**Picking a crystal by its mean nearest-neighbour distance from among crystals that contain copper**

The task: find among 11 crystals that contain copper one whose mean nearest-neighbour distance is 2.555 Å, within 0.020 Å. I worked through the candidates one at a time with AM05 in VASP.

Here is the mean atomic mass of each candidate, known in advance:

```
candidate  structure  mean atomic mass (u)
AlCu            R-3m                    45
Ni3Cu3Sn2      P-6m2                    76
VCu3Se4        P-43m                    70
VCu3Se2S2       Cmm2                    58
AlCu2W        P4/mmm                    84
In2Cu         P4/mmm                    98
Cu5PdSn6       P-3m1                    95
AlCuO2      P6_3/mmc                    31
CuAu          P4/mmm                   130
InCuAgRh        Pmmm                    97
Ga3CuP2S2      P-4m2                    50
```

To pick the next candidate, I leaned on a pattern seen in earlier results for crystals that contain copper: where the mean atomic mass is higher, the mean nearest-neighbour distance is mostly larger as well.

The first candidate is Ga3CuP2S2, and its mean nearest-neighbour distance comes out as 2.315 Å. That is too low, so next comes a crystal with a higher mean atomic mass: Ni3Cu3Sn2, with 76 u. It gives 2.561 Å. With this, the search is over: this crystal is the one I was after.